## Pressure as a control on the mean nearest-neighbour distance of TiO2 (I4_1/amd)

At which pressure does the mean nearest-neighbour distance of TiO2 (I4_1/amd) come to 1.9199 Å, within 0.0010 Å? We answer this with rigid-ion Morse calculations in LAMMPS 22 Jul 2025. Runs are available at 0, 4, 8 and 12 GPa and at no other setting.

Our first run uses 8 GPa and returns 1.8996 Å. It is known that pressure usually brings the atoms closer together. As the present result is too low, the search continues with 4 GPa and finds 1.9092 Å. The last two runs define a straight line that hits the target at about −0.5 GPa. We calculate at the nearest available setting, 0 GPa, which gives 1.9195 Å. That meets the target of 1.9199 Å within the tolerance, and the search stops after three runs.